Target: mean nearest-neighbour distance of TaNbN2 (P-6m2) equal to 2.1393 Å (tolerance 0.0020 Å). Varied: thickness of a film with (11-20) faces. Method: PBEsol, VASP. The permitted settings are 4.4, 5.9, 7.3 and 8.8 Å. No other values can be requested.

Run 1: 5.9 Å, result 2.0990 Å. The value is below the target, and the direction of change is not yet known. A second run at 4.4 Å gives 2.0943 Å. Since the last step went the wrong way, 8.8 Å is tried on the other side. Result: 2.1401 Å. This value meets the target within the tolerance, and the search is finished after three runs.